### The net spin moment per atom of films with (11-20) faces and the choice of a crystal

The question is which of 10 films with (11-20) faces has a net spin moment per atom of 0.82 μB, within 0.03 μB. The net spin moment per atom is calculated with r2SCAN in the unnamed plane-wave code, one candidate at a time. Before these calculations, the structures were relaxed with PBE. The following table gives, for each candidate, the density of states near the Fermi level obtained in earlier calculations.

```
candidate,crystal structure,film,DOS within 0.2 eV of the Fermi level (states/eV per atom)
Ta3Mo2N5(11-20),–,"7 Å, Mo at the surface",0.34
Al3Co3Ni2Pt2(11-20),–,"8 Å, Co at the surface",0.49
CoNiPt(11-20),P3m1,6.6 Å,0.79
Ta5V2N7(11-20),–,"10 Å, V at the surface",0.17
TiWCN(11-20),P3m1,4.4 Å,0.55
Co3Ge2(11-20),P-6m2,7.9 Å,0.72
Co2Pt3Ir(11-20),–,"8 Å, Ir at the surface",0.93
Co2Cu5Pt7(11-20),–,"10 Å, Co at the surface",0.54
Ni2Cu5Pt7(11-20),–,"10 Å, Ni at the surface",0.65
CoAg(11-20),R-3m,9.5 Å,0.60
```

In films with (11-20) faces, as earlier results show, the net spin moment per atom mostly rises with the density of states near the Fermi level, being larger where the density of states near the Fermi level is higher, and the choice follows this.

1. The calculation for Ni2Cu5Pt7(11-20), taken first, yields 0.20 μB.
2. The result is too low, which points to a higher density of states near the Fermi level. The next candidate is therefore Co2Pt3Ir(11-20), with a density of states near the Fermi level of 0.93 states/eV per atom, and it gives 0.97 μB.
3. Drawn through the last two results, a straight line meets the target at a density of states near the Fermi level of about 0.88 states/eV per atom. Nearest among those left is CoNiPt(11-20), at 0.79 states/eV per atom. It yields 1.09 μB.
4. The rule of thumb fails for CoNiPt(11-20), whose result moved away from the target, so more than the density of states near the Fermi level is at work. The search goes on. Since the result lies above the target, the next candidate should have a lower density of states near the Fermi level. The choice is Co3Ge2(11-20) (0.72 states/eV per atom), giving 0.80 μB.

The crystal sought is thus found, its value meeting the target of 0.82 μB within the tolerance.